Locating a target density of states at the Fermi level among crystals that contain indium

Which of 10 crystals that contain indium has a density of states at the Fermi level of 0.34 states/eV per atom, within 0.02 states/eV per atom, was determined by calculating the density of states at the Fermi level of the candidates one by one with PBEsol in the unnamed code. Values of the volume per atom are available from earlier calculations for all candidates and are collected in the following table.

| candidate | structure | volume per atom (Å³) |
|---|---|---|
| AlInCO | P3m1 | 14.14 |
| V4In2BO | P-3m1 | 13.55 |
| GaInSbN | P3m1 | 21.39 |
| Ti4In2NO | P-3m1 | 14.01 |
| InAgPdRe | F-43m | 16.54 |
| NbMnInCo | F-43m | 14.06 |
| AlInSn4O2 | P-6m2 | 21.20 |
| InFe3Cu4 | Pmmm | 12.37 |
| GaInSbAs | R3m | 28.36 |
| AlInC | half-Heusler | 16.12 |

The choice of the next candidate was based on earlier results for crystals that contain indium, according to which a larger volume per atom is mostly accompanied by a lower density of states at the Fermi level. The calculation for GaInSbAs, chosen as the first candidate, yielded 0.10 states/eV per atom. The result lay below the target. Accordingly, a candidate with a smaller volume per atom was selected, namely GaInSbN (21.39 Å³), which gave 0.24 states/eV per atom. According to a linear estimate, the target corresponded to a volume per atom of about 16.41 Å³. The next candidate was InAgPdRe (16.54 Å³), which gave 0.63 states/eV per atom. A straight line through the last two results put the target at a volume per atom of about 20.15 Å³. Of the candidates left, AlInSn4O2 came nearest, at 21.20 Å³, and gave 0.42 states/eV per atom. The search was ended without a match after four runs. From the results obtained and the rule used to guide the search, the wanted crystal would be expected to have a volume per atom between 21.20 Å³ and 21.39 Å³, but none of the untried candidates falls within this interval. The closest value was found for AlInSn4O2, at 0.42 states/eV per atom.